LaYAl2O6 (P4/mmm): the pressure that gives a mean nearest-neighbour distance of 2.011 Å within 0.001 Å is sought. Each run uses MACE-MPA-0 in MACE 0.3.16. The grid of settings is fixed at 0, 2.5, 5 and 7.5 GPa, so every run has to use one of these.

At 0 GPa the result is 2.028 Å.

Current result: too high. Because pressure usually brings the atoms closer together, 5 GPa is the setting to try next. The run gives 2.012 Å.

This result is close enough to 2.011 Å, and the search ends.